# Crystals of space group R3m screened for a given minimum direct gap

This search went through 9 crystals of space group R3m to find one with a minimum direct gap of 0.439 eV, within 0.100 eV, with the minimum direct gap obtained for each candidate in turn from PBE calculations in VASP 6.6.1.

The volume per atom of each candidate was already known from earlier calculations and is listed below.

```
candidate   volume per atom (Å³)
Al5Sb3As2                  27.51
NaCNO                      14.87
Ca2MgZn2O5                 14.51
Ti2AlPd2P                  17.21
Si6GeC7                    10.73
Zn5TeSeS3                  22.63
Y2ScAlN4                   12.36
YSc2AlN4                   11.55
AlGaSbAs                   26.70
```

Previous results for crystals of space group R3m pointed to a smaller minimum direct gap in those with a larger volume per atom, and this served as the guide for the search.

1. The calculation for the first candidate, YSc2AlN4, gave 1.353 eV.
2. That was too high, so a crystal with a larger volume per atom came next: NaCNO, whose volume per atom was 14.87 Å³. It gave 4.594 eV.
3. With NaCNO, the result moved away from the target although the rule of thumb suggested otherwise, so the volume per atom was not the only factor at work. The search continued. With the result too high, we chose Al5Sb3As2, whose volume per atom of 27.51 Å³ was larger. Its calculation gave 0.471 eV.

This crystal met the requirement, and no further candidates were checked.